The aim is to find the strain along [001] under uniaxial stress that gives LiF (rock salt) a band gap of 9.080 eV, within 0.005 eV. This is worked out with a series of calculations using WC in ABINIT 10.8.3. The atomic positions and cell shapes come from an earlier relaxation with PBEsol. Results can be obtained for 0, +0.5, +1 and +1.5 % and nothing in between.

The first run, at 0 %, gives 9.113 eV. The opening run sat at one end of the range of settings, and its value was too high. With only one direction left to explore, we move to +0.5 %, which produces 9.083 eV. That is within the tolerance, so the search ends here after two runs.